**Matching a prescribed volume per atom within crystals of space group C2**

This section identifies which of 11 crystals of space group C2 has a volume per atom of 14.7 Å³, within 0.1 Å³. The volume per atom is calculated for one candidate at a time with PBE+U in VASP.

The candidates and their previously known mean atomic mass are as follows.

| candidate | mean atomic mass (u) |
|---|---|
| BaCoCuF7 | 39.28 |
| Sr3Fe2Ge4O14 | 38.65 |
| Li5FeGe2O8 | 22.74 |
| Ba3Co2Ge4O14 | 45.41 |
| FeCoTe3O8 | 48.12 |
| BaNa2Mn6O14 | 32.04 |
| FeAg5Ge2O8 | 54.28 |
| Li5Fe2Ni5O12 | 26.33 |
| K4MgCo3F12 | 29.27 |
| La4V6O19 | 40.18 |
| Sr7MnNi2O12 | 44.44 |

Earlier calculations on crystals of space group C2 indicate that mean atomic mass and volume per atom mostly rise together: a higher mean atomic mass usually accompanies a larger volume per atom. The candidates are chosen accordingly.

Calculated first, Li5FeGe2O8 has a volume per atom of 11.6 Å³. As the result falls short of the target, the next candidate has a higher mean atomic mass. This is Sr3Fe2Ge4O14, at 38.65 u, which gives 13.8 Å³. By a linear estimate, the target corresponds to a mean atomic mass of about 45.16 u. Ba3Co2Ge4O14, whose mean atomic mass of 45.41 u is nearest among the remaining candidates, yields 14.7 Å³. The result matches the target of 14.7 Å³ within the tolerance, so this is the crystal that was looked for.